Among 14 crystals with the rock-salt structure, we search for one with an effective electron mass of 0.47 mₑ within 0.01 mₑ. Candidates are computed one by one using PBE in Elk. Geometry relaxation had been carried out with PBEsol before these calculations. The table below lists the band gap of each candidate, known from earlier calculations.

```
candidate  band gap (eV)
MgS                 2.82
CaSe                1.97
PbTe                0.71
NaF                 6.32
NaBr                4.23
BaTe                1.55
MgO                 4.75
RbF                 5.78
CaS                 2.29
RbBr                4.37
NaI                 3.74
NaCl                5.19
LiCl                6.55
RbI                 3.94
```

Among crystals with the rock-salt structure, a larger band gap has mostly gone with a larger effective electron mass in earlier results. The choice of candidates follows this trend.

The first candidate, CaS, gives an effective electron mass of 0.41 mₑ. A larger band gap is needed, and NaI (3.74 eV) is calculated next, returning 0.27 mₑ. For NaI, the value departs from the target despite the guidance from band gap. Other factors evidently matter, and the search goes on. Next is LiCl, whose band gap of 6.55 eV is larger. Its result is 0.47 mₑ. This crystal is the one sought, and the search ends after three runs.